Search among crystals that contain silicon for a target minimum optical phonon frequency

The aim is to find, among 9 crystals that contain silicon, one with a minimum optical phonon frequency of 37.65 cm⁻¹ ± 2.00 cm⁻¹. Candidates are calculated one by one with PET-OMAD-S in UPET.

Earlier calculations provide the bulk modulus for all candidates. They are listed here.

| candidate | structure | bulk modulus (GPa) |
|---|---|---|
| Cu2SiO3 | Cmc2_1 | 60.95 |
| LaRu2Si2 | I4/mmm | 127.04 |
| SiPb3S8 | R-3m | 33.25 |
| Si3N4 | I-43d | 250.49 |
| HfTa3Si8 | Amm2 | 157.13 |
| Ga2PdSi2 | P-3m1 | 76.84 |
| SiGePbN4 | I2_12_12_1 | 144.82 |
| W2Si3C5 | I-4m2 | 228.60 |
| Si3Ge | R3m | 82.19 |

Earlier results for crystals that contain silicon show that those with a higher bulk modulus mostly have a higher minimum optical phonon frequency. This guides the choice.

The first candidate is Si3N4. Its minimum optical phonon frequency comes out at 266.06 cm⁻¹. This is too high. A crystal with a lower bulk modulus is next: SiPb3S8, with 33.25 GPa. It gives 37.18 cm⁻¹. This crystal matches the target. No further candidates are needed.